The search covers 10 crystals of three elements, with a target maximum zone-centre phonon frequency without LO shift of 232.23 cm⁻¹ and a tolerance of 20.00 cm⁻¹. Calculations are made with LDA in SIESTA, one candidate at a time.

The mean nearest-neighbour distance of each candidate is known from earlier calculations and is listed below.

| candidate | mean nearest-neighbour distance (Å) |
|---|---|
| HgSO4 (F-43m) | 1.59 |
| ZnCdSe2 (R3m) | 2.49 |
| AgInTe2 (I-42d) | 2.73 |
| MgSn3O4 (Pmm2) | 2.11 |
| In2CdO4 (spinel) | 2.18 |
| KIn2Cl3 (Immm) | 3.05 |
| NaLiS2 (P6_3/mmc) | 2.46 |
| ZnHgO2 (R3m) | 1.98 |
| Si2GeSn (R3m) | 2.45 |
| TiSnSe4 (P2/m) | 2.59 |

Earlier results for crystals of three elements show that those with a larger mean nearest-neighbour distance mostly have a lower maximum zone-centre phonon frequency without LO shift. This is used to guide the choice of candidates.

First, ZnHgO2 is calculated. Its maximum zone-centre phonon frequency without LO shift is 607.72 cm⁻¹.

This is too high, so a crystal with a larger mean nearest-neighbour distance is taken next: ZnCdSe2, with 2.49 Å. It gives 231.22 cm⁻¹.

This crystal is therefore the one that was sought, and the search ends.